# The ionisation energy of films with (110) faces: finding a suitable crystal

The problem is to find which of 14 films with (110) faces has an ionisation energy of 5.894 eV, within 0.100 eV. The ionisation energy is calculated with TPSS in VASP, for one candidate at a time. The geometries were not optimized anew: they had been relaxed beforehand with PBE. For each candidate, the band gap has already been calculated. The table gives these values.

| candidate | crystal structure | film | band gap (eV) |
|---|---|---|---|
| Cs2PtBr6(110) | – | 8 Å, Br at the surface | 1.82 |
| In2Ge2O7(110) | C2/m | 16.0 Å | 1.63 |
| HgSe(110) | zinc blende | 8.9 Å | 0.68 |
| SiC(110) | zinc blende | 13.9 Å, H-capped | 1.65 |
| V2Cd2O7(110) | C2/m | 5.5 Å | 2.63 |
| Hf2Sn3O10(110) | – | 7 Å, Hf at the surface | 1.88 |
| Li3As(110) | Fm-3m | 19.5 Å | 1.32 |
| InAs(110) | zinc blende | 13.1 Å | 0.59 |
| MgSiN2(110) | I-42d | 8.2 Å | 2.59 |
| Cs2PtI2Br4(110) | – | 8 Å, I at the surface | 1.14 |
| SiS2(110) | I-42d | 13.4 Å | 2.63 |
| Li2BrCl(110) | P4/mmm | 10.7 Å | 5.60 |
| SiO2(110) | C222_1 | 13.2 Å | 1.79 |
| ZnO(110) | zinc blende | 9.8 Å | 1.22 |

Since earlier results for films with (110) faces show that a larger band gap mostly accompanies a higher ionisation energy, we let the band gap guide the choice.

The first calculation, for In2Ge2O7(110), yields an ionisation energy of 7.412 eV. This is too high, so a crystal with a smaller band gap is taken next: InAs(110), with a band gap of 0.59 eV. It gives 4.872 eV. Assuming a straight-line relation between the last two results, we arrive at a band gap of about 1.01 eV. Taking Cs2PtI2Br4(110), at 1.14 eV the nearest remaining, we find 5.806 eV. The value is within the tolerance of the target, and this crystal is the one sought.